### Finding the share of Li replaced by Na that gives Li (bcc) the wanted lattice parameter a

The question addressed here is at which share of Li replaced by Na the lattice parameter a of Li (bcc) reaches 3.4136 Å, within 0.0400 Å, and calculations with UPET at the PET-OMAD-S level are used to answer it. In practice this question can only be addressed at 0, 25, 75 and 100 %, since these are the only settings at which runs are possible.

A calculation at 100 % provides the starting value of 4.1695 Å.

A value that is too high at the very end of the range leaves only the settings on one side to be tried, and the search accordingly moved to 25 %, where the result was 3.6495 Å.

The previous step fell short, though in the correct direction, and a run at 0 % beyond it gives 3.4333 Å.

As this result falls within the tolerance around the target of 3.4136 Å, the search stopped at this point.

Each of the calculations discussed above is listed in the table that follows, in the order in which it was run.

<table>
<tr><th>share replaced (%)</th><th>a (Å)</th></tr>
<tr><td>100</td><td>4.1695</td></tr>
<tr><td>25</td><td>3.6495</td></tr>
<tr><td>0</td><td>3.4333</td></tr>
</table>